At which share of N replaced by C does the lattice parameter a of TiMo3N4 (P-6m2) reach 2.83 Å, within 0.01 Å? We answer this with calculations using PBEsol in GPAW. The available settings are 0, 25, 50, 75 and 100 %, and runs can only be done at these values.

The calculation at 50 % comes first and gives 2.87 Å.
We are above the target, and one run is not enough to know the direction. So the next run is at 75 %, and it gives 2.89 Å.
Moving in this direction made things worse, so next we try 0 %, on the other side, and get 2.83 Å.
We have hit the target of 2.83 Å closely enough, so no more runs are needed. In total the search took three runs.